For ZnCd4Se2S3 (Imm2), we searched for the share of Cd replaced by Mg that brings the effective hole mass to 0.37 mₑ, allowing a deviation of 0.03 mₑ, using r2SCAN as implemented in GPAW 26.7.0. Runs are available at 0, 37.5, 50, 87.5 and 100 % and at no other settings.

Beginning at 50 %, we find 0.74 mₑ.

The result is above the target, but from one run the direction to take is unclear. A run at 0 % gives 0.36 mₑ. This meets the target of 0.37 mₑ within the tolerance, which concludes the search.